**Which of the crystals of two elements meets a density target**

Target density 5.8 g/cm³, tolerance 0.3 g/cm³, among 11 crystals of two elements. Calculations one candidate at a time, BLYP in VASP.

The table gives the known mean atomic mass of each candidate.

| candidate | structure | mean atomic mass (u) |
|---|---|---|
| ScAl | CsCl type | 36.0 |
| Ag2O | Pn-3m | 77.2 |
| ZnS | wurtzite | 48.7 |
| Li2Se | antifluorite | 31.0 |
| PbF2 | fluorite | 81.7 |
| ScS | rock salt | 38.5 |
| Cu3Au | Cu3Au type | 96.9 |
| ZrB2 | P6/mmm | 37.6 |
| Si3N4 | P-43m | 20.0 |
| PtSe | WC type | 137.0 |
| MoSi2 | P6_222 | 50.7 |

The choice of candidate relies on earlier results for crystals of two elements, in which a higher mean atomic mass mostly came with a higher density.

First run on Si3N4: 3.2 g/cm³. Being below the target, this result points to a crystal with a higher mean atomic mass. MoSi2, whose mean atomic mass is 50.7 u, gives 5.9 g/cm³. That matches the target within tolerance. The search ends with this crystal.